Search among crystals that contain molybdenum for a target density

Which of 12 crystals that contain molybdenum reaches a density of 12.431 g/cm³? A deviation of up to 0.300 g/cm³ is accepted. The candidates are calculated one after the other, using SevenNet-l3i5 in SevenNet 0.13.0. The table lists the known mean atomic mass of each candidate.

```
candidate  structure  mean atomic mass (u)
RuMoCN        P6_3mc                 55.76
MoSnO4          Cmmm                 46.44
TiAl4Mo         F222                 41.96
MoSi2C3         P3m1                 31.36
NbMo            Cmmm                 94.43
NbMo3           P2/m                 95.19
ZrMoN2          R-3m                 53.80
ZrMoH2O6         R-3                 28.52
TiMoCN        P4/mmm                 42.46
Ta2NbWMo2       Cmm2                138.42
MoN         wurtzite                 54.98
Co2Mo3Si3       Cmcm                 61.25
```

The choice of candidates relies on earlier results for crystals that contain molybdenum. There, the density mostly rises with the mean atomic mass. Those with a higher mean atomic mass mostly have a higher density. TiMoCN is calculated first. It gives 7.053 g/cm³. Since the value is too low, NbMo3 follows. Its mean atomic mass of 95.19 u is higher. The calculation gives 9.624 g/cm³. The value lies below the target. So the next candidate should have a higher mean atomic mass. Ta2NbWMo2 is chosen, at 138.42 u. Its result is 13.503 g/cm³. Outcome: no crystal found. Range expected for the mean atomic mass: 95.19 u to 138.42 u. This range follows from the results so far and the search rule. No untried candidate lies within it. Closest result: 13.503 g/cm³, obtained for Ta2NbWMo2. Runs made in total: three runs.